Among 14 crystals of space group R3m that contain phosphorus, I looked for one with a mean nearest-neighbour distance of 2.0171 Å (within 0.0200 Å), calculating candidates one by one with GFN1-xTB in tblite 0.8.0.

The candidates and their known mean atomic masses are as follows.

| candidate | mean atomic mass (u) |
|---|---|
| Al5As2P3 | 37.8 |
| AlGaAsP | 50.7 |
| Al2Ga5As6P | 63.1 |
| In7Sb2As4P | 98.4 |
| In5SbP4 | 82.0 |
| GaIn4AsP4 | 72.8 |
| ScB4P5 | 24.3 |
| Al3In2As2P3 | 55.3 |
| In4AsP3 | 78.4 |
| Ga3InSbP3 | 67.3 |
| Ga5SbAs3P | 72.6 |
| B5SbAs2P2 | 38.8 |
| AlGa3As2P2 | 56.0 |
| Al5AsP3N | 31.7 |

The choice of the next candidate is guided by earlier results for crystals of space group R3m that contain phosphorus, in which a higher mean atomic mass mostly coincided with a larger mean nearest-neighbour distance.

Starting with AlGaAsP, the result is 2.4291 Å. That is too high, so the next candidate should have a lower mean atomic mass: ScB4P5, at 24.3 u. It gave 2.0308 Å. The result agrees with 2.0171 Å, which identifies this crystal as the one sought.